Setting the share of Cd replaced by Mn to reach a chosen density in CdTe (zinc blende)

For CdTe (zinc blende), we search for the share of Cd replaced by Mn that brings the density to 5.7 g/cm³. A result within 0.1 g/cm³ counts as a match. The method is r2SCAN, and the program is the unnamed code. Only the following settings are possible for the runs: 0, 25, 50, 75 and 100 %.

We start at 50 %. The result is 5.2 g/cm³. The result is too low. One run is not enough to show the direction. So we also run at 25 %, which gives 5.5 g/cm³. From the last two runs, a straight line puts the target near 8 %. We use 0 %, which is nearest. This gives 5.7 g/cm³. That is close enough to the target of 5.7 g/cm³. The search stops here.